Which of 11 crystals of space group Imm2 has a density of states near the Fermi level of 0.267 states/eV per atom, within 0.010 states/eV per atom? We calculate the density of states near the Fermi level for one candidate at a time, using LAK in VASP. Earlier calculations give the mean nearest-neighbour distance for each candidate. They are listed in the table below.

```
candidate   mean nearest-neighbour distance (Å)
TiTaNbN3                                 2.1495
TiVWN3                                   2.0817
CoPtRuSi6                                2.3322
Hf2NbCN2                                 2.2423
TaNbAsP                                  2.5775
Hf2Ta2NbC5                               2.2608
SrAl2In2                                 2.9132
Ge3Sn3Pb4                                2.8277
Ta3WN2                                   2.1811
Al3WN2                                   1.9589
WMo3N2                                   2.1356
```

Among crystals of space group Imm2, a larger mean nearest-neighbour distance mostly goes with a lower density of states near the Fermi level. This is known from earlier results. It guided my choice.

Our first candidate is Ta3WN2, with a calculated density of states near the Fermi level of 0.365 states/eV per atom. Since the result is too high, we look for a larger mean nearest-neighbour distance. Hf2Ta2NbC5 has 2.2608 Å. Its result is 0.282 states/eV per atom. That value is too high. We move to a larger mean nearest-neighbour distance and take CoPtRuSi6, whose mean nearest-neighbour distance is 2.3322 Å. The result is 0.170 states/eV per atom. The search ends here without a match. From the results so far and the search rule, the wanted crystal should have a mean nearest-neighbour distance between 2.2608 Å and 2.3322 Å. None of the untried candidates has a mean nearest-neighbour distance in this range. The closest result was that of Hf2Ta2NbC5, with 0.282 states/eV per atom.